Which of 9 films that contain manganese has a net spin moment per atom of 1.174 μB, within 0.050 μB? The net spin moment per atom is calculated with RPBE in SIESTA 5.4.2, one candidate at a time. Before these calculations, the structures had been relaxed with another method, PBEsol. For each candidate, the density of states near the Fermi level is already known from previous calculations:

| candidate | crystal structure | film | DOS within 0.2 eV of the Fermi level (states/eV per atom) |
|---|---|---|---|
| Mn2Fe2Co(100) | C2/m | 17.2 Å | 1.17 |
| Mn2FeSn(100) | Ama2 | 4.2 Å | 0.93 |
| Mn3Sn(0001) | P6_3/mmc | 8.5 Å | 0.98 |
| MnInNi2(110) | Heusler | 4.2 Å | 0.66 |
| Mn2Sb(100) | P4/nmm | 3.9 Å | 0.91 |
| MnFePdSi(110) | F-43m | 4.1 Å | 0.80 |
| MnNi2Sn(110) | Heusler | 8.4 Å | 0.61 |
| Mn2CdSi(110) | P4/mmm | 3.9 Å | 0.72 |
| Mn2Fe3(001) | Fmmm | 9.9 Å | 1.34 |

To choose among the candidates, we use what earlier results for films that contain manganese show: a higher density of states near the Fermi level mostly comes with a larger net spin moment per atom.

The first calculation, for Mn2Fe2Co(100), gives a net spin moment per atom of 1.995 μB.

The value is too high. A lower density of states near the Fermi level should help, so Mn2CdSi(110) (0.72 states/eV per atom) is next. Its result is 1.629 μB.

Since the result lies above the target, we turn to a crystal with a lower density of states near the Fermi level. This is MnNi2Sn(110), at 0.61 states/eV per atom, and it gives 1.085 μB.

The last two points, on a straight line, reach the target at a density of states near the Fermi level near 0.63 states/eV per atom. The nearest candidate still untried is MnInNi2(110) (0.66 states/eV per atom), which gives 1.141 μB.

With this result the search is complete, and this is the crystal that was looked for.